# Screening crystals that contain lead by minimum direct gap

Among 10 crystals that contain lead, the one with a minimum direct gap of 1.1 eV, within 0.1 eV, is sought. The minimum direct gap is calculated for one candidate at a time, with r2SCAN in VASP 6.6.1.

Earlier work provides mean nearest-neighbour distance for each candidate, as listed in the following table.

| candidate | mean nearest-neighbour distance (Å) |
|---|---|
| MgPb2Se2S (P-3m1) | 2.882 |
| HfTiPb2O6 (R3m) | 2.064 |
| Cs4GePb3Br12 (Im-3m) | 3.124 |
| SnPb3Se4 (Cmmm) | 3.055 |
| PbF2 (P4_12_12) | 2.326 |
| Ba2Ti3PbO9 (P-3m1) | 2.152 |
| LiScPb2O6 (P-31m) | 2.087 |
| SnPb4Se2S3 (I4/mmm) | 2.961 |
| Pb4Te2SeS (Pmm2) | 3.067 |
| Hf2SnPb3O9 (Amm2) | 2.103 |

Earlier results for crystals that contain lead show that those with a larger mean nearest-neighbour distance mostly have a smaller minimum direct gap. This is used to guide the choice. The search begins with Hf2SnPb3O9. It gives 3.4 eV. This is too high. So a crystal with a larger mean nearest-neighbour distance is taken next: MgPb2Se2S, with 2.882 Å. It gives 1.0 eV. This is the crystal that was looked for, and the search ends.